**HfSeS (P2/m): search over biaxial strain in the (100) plane for a target minimum direct gap**

I am searching for the biaxial strain in the (100) plane that brings the minimum direct gap of HfSeS (P2/m) to 1.00 eV, within 0.02 eV. Each run is an r2SCAN calculation in VASP 6.6.1. All geometries come from an earlier relaxation with PBE+D3(BJ). My runs have to be done at one of -3, -1.5, 0, +1.5 and +3 %.

Run 1 at +1.5 %: 1.03 eV. The value is above the target. To find out which way to move, I ran +3 %, which gives 1.04 eV. By a straight line through the last two results, the target lies at about -3.0 %. I ran the nearest setting, -3 %, and got 0.47 eV. Target bracketed by -3 % and +1.5 %. Next run at 0 %, in between: 0.99 eV. That meets the target: 0 % gives 0.99 eV, after four runs in total. Between the runs, an interpolation puts exactly 1.00 eV at about +0.38 %.